Using PBEsol in VASP, we look for the biaxial strain in the (0001) plane that brings the mean nearest-neighbour distance of Ti2AlC (P6_3/mmc) to 2.2723 Å, within 0.0010 Å. Here the calculation accepts only a few settings, namely -1.5, -0.75, 0, +0.75 and +1.5 %.

A first calculation at 0 % gives 2.2856 Å. So far the result is too high. We know that stretching a crystal usually moves its atoms apart. This points us to -0.75 %, and the run there gives 2.2790 Å.

A linear estimate from the last two runs points to about -1.51 %. We run at -1.5 %, the closest setting we have, and get 2.2725 Å. With this value inside the tolerance, the search is complete after three runs.